We look among 8 crystals of space group P3m1 for one with a minimum direct gap of 0.57 eV, to within 0.01 eV. Each candidate is calculated separately with optB86b-vdW in VASP 6.6.1. Keep in mind that the geometries come from an earlier relaxation with rVV10. The candidates and their known mean atomic mass are listed below.

\begin{tabular}{lr}
\hline
candidate & mean atomic mass (u) \\
\hline
InGe2SbTe5 & 113 \\
In3GeSbS7 & 64 \\
InGeSb3S7 & 65 \\
GeBiSb3S7 & 73 \\
ScGeSb3S7 & 59 \\
GeBi3SbS7 & 87 \\
GeBiSb3Te7 & 128 \\
ScGe2SbTe5 & 106 \\
\hline
\end{tabular}

We rely on a trend seen earlier for crystals of space group P3m1: where the mean atomic mass is higher, the minimum direct gap is mostly smaller. This helps decide which candidate comes next. Starting with In3GeSbS7, we obtain 0.81 eV. Since the value is too high, the next choice is ScGe2SbTe5, whose mean atomic mass of 106 u is higher. It yields 0.46 eV. The last two results, joined by a straight line, indicate a mean atomic mass of about 93 u. The next candidate is therefore GeBi3SbS7, whose mean atomic mass of 87 u is closest, and the calculation gives 0.57 eV. This crystal falls within the tolerance of the target, so the search ends with it.